The question is simple: for which biaxial strain in the plane normal to [001] does the shortest interatomic distance of InSb (zinc blende) come to 2.798 Å, within a margin of 0.002 Å? Calculations with PBEsol in the unnamed code supply the answer. Only certain settings are open to the calculations here, namely -3, -2.5, -2, -1.5, -1, 0, +1 and +1.5 %.

Starting at 0 %, we obtain 2.823 Å. Because stretching a crystal usually moves its atoms apart, a value that is too high points towards -1 %. Running that setting yields 2.814 Å. The linear estimate from the two latest runs is about -2.78 %. Running at -3 %, the nearest possible setting, gives 2.798 Å. The result is within the tolerance, so the search finishes after three runs.